The task is to find the pressure at which the Poisson's ratio of K (bcc) reaches 0.400, within 0.004. We answer this with PBE calculations in Quantum ESPRESSO. In this workflow the setting can take the values 0, 2, 4 and 6 GPa and nothing in between.

We start at 0 GPa and obtain 0.347.

Since the first run already sat at one end of the range and fell short, the search can only continue in one direction. The next run uses 4 GPa and returns 0.418.

Since the results at 0 GPa and 4 GPa bracket the target, we try 2 GPa, which lies between them, and get 0.398.

The result is within the tolerance, which ends the search.